For BP (wurtzite), the biaxial strain in the (11-20) plane giving a minimum direct gap of 2.847 eV, within 0.010 eV, is located through MVS calculations in VASP. All structures had been relaxed with HSE06 before these calculations. Permitted settings for the runs are 0, +0.75, +1.5 and +2.25 %. Intermediate values are not available.

The first run, at +2.25 %, gives 2.593 eV. The opening run at the end of the available range fell short of the target. With one side excluded, +0.75 % is tried next. It gives 2.779 eV. A straight line through the last two runs reaches the target near +0.20 %. The nearest available setting, 0 %, gives 2.850 eV. The target is met within the tolerance, which ends the search.